We search 13 films with (010) faces for a work function of 2.33 eV within 0.03 eV, running PBEsol in VASP for one candidate after another.

The table lists the mean nearest-neighbour distance of each candidate, taken from earlier calculations.

| candidate | crystal structure | film | mean nearest-neighbour distance (Å) |
|---|---|---|---|
| TiAl2(010) | Cmmm | 18.1 Å | 2.709 |
| CoNiSiGe(010) | Pmc2_1 | 5.8 Å | 2.244 |
| AgMo(010) | P2_1/m | 6.1 Å | 2.538 |
| Al3CoNi2(010) | P2_1/m | 6.0 Å | 2.419 |
| CsRb3K2(010) | – | 13 Å, K at the surface | 4.829 |
| Pt2Si(010) | Pnma | 7.3 Å | 2.408 |
| TiMoP2(010) | Imm2 | 4.9 Å | 2.380 |
| Ta2WMo(010) | Immm | 9.2 Å | 2.714 |
| Zr2ZnNiGe2(010) | Immm | 7.7 Å | 2.578 |
| Al3Ag(010) | R-3m | 4.3 Å | 2.795 |
| WMoO4(010) | Cmmm | 7.0 Å | 1.936 |
| TiNiS2(010) | Imm2 | 16.9 Å | 2.270 |
| CuAg3Sn2(010) | Immm | 6.3 Å | 2.725 |

Previous results for films with (010) faces show mean nearest-neighbour distance and work function moving in opposite directions in most cases, with a larger mean nearest-neighbour distance usually paired with a smaller work function. This guides the selection. The search begins with Al3Ag(010), whose work function is 4.45 eV. Since the value is too high, we choose CsRb3K2(010), whose mean nearest-neighbour distance is larger at 4.829 Å. The result is 2.32 eV. This crystal meets the target of 2.33 eV within tolerance, so the search stops.